The task is to find, among 12 crystals of two elements, one whose density is 4.523 g/cm³, within 0.300 g/cm³. I calculate candidates one by one with BLYP+D4 in VASP 6.6.1. I start from the known mean atomic mass of the candidates, listed here.

| candidate | structure | mean atomic mass (u) |
|---|---|---|
| SiC | wurtzite | 20 |
| AlHg | zinc blende | 114 |
| In2Au | antifluorite | 142 |
| TaSe2 | CdI2 type | 113 |
| TiB2 | P6/mmm | 23 |
| Cu3Au | Cu3Au type | 97 |
| WSi2 | I4/mmm | 80 |
| FeO | rock salt | 36 |
| GaN | WC type | 42 |
| MnO2 | P-3m1 | 29 |
| InSe | P-6m2 | 97 |
| NaCl | rock salt | 29 |

Among crystals of two elements, a higher mean atomic mass mostly goes with a higher density, according to earlier results. That guides which candidate I try.

The first candidate is InSe, with a density of 5.401 g/cm³. That is too high, so I take a crystal with a lower mean atomic mass next: WSi2, whose mean atomic mass is 80 u. It gives 9.826 g/cm³. The result for WSi2 moves away from the target, against the rule of thumb, so the mean atomic mass is not all that counts. Since the result lies above the target, I pick SiC, whose mean atomic mass is lower at 20 u. It gives 3.223 g/cm³. Since the result lies below the target, I pick GaN, whose mean atomic mass is higher at 42 u. It gives 6.910 g/cm³. The value is too high. Next is MnO2, with a lower mean atomic mass of 29 u, and it gives 4.609 g/cm³. This lies within the tolerance, so the search ends with this crystal after five runs.